**Search over share of S replaced by Se for a chosen lattice parameter a of FeS (single layer)**

Using LDA in CP2K 2026.2, I searched for the share of S replaced by Se at which FeS (single layer) has a lattice parameter a of 3.5479 Å, to within 0.0040 Å. The available runs cover 0, 25, 50 and 100 % and nothing in between.

The first run, at 100 %, gives 3.5875 Å. My first run used a setting at one end of the available range, and the value came out too high. That left only the settings on one side. I ran 25 % next, and it gave 3.5344 Å. By a linear estimate from the last two runs, the target lies near 44 %. I run the closest available setting, 50 %, and get 3.5505 Å. This lies close enough to the target of 3.5479 Å, and I stopped after three runs.